Which biaxial strain in the (0001) plane brings the mean nearest-neighbour distance of ZnS (P6_3mc) to 2.3345 Å, within 0.0008 Å, was established by successive MACE-MPA-0+D3(BJ) calculations with MACE. Only the settings -0.8, 0, +0.8 and +1.6 % can be examined, as the runs are restricted to these values.

The search begins at 0 %, where the value is 2.3301 Å. Because stretching a crystal usually moves its atoms apart, a result that is too low points to the side of the range where +0.8 % lies, and the run at that setting gave 2.3348 Å. That result falls within the tolerance, which brought the search to an end.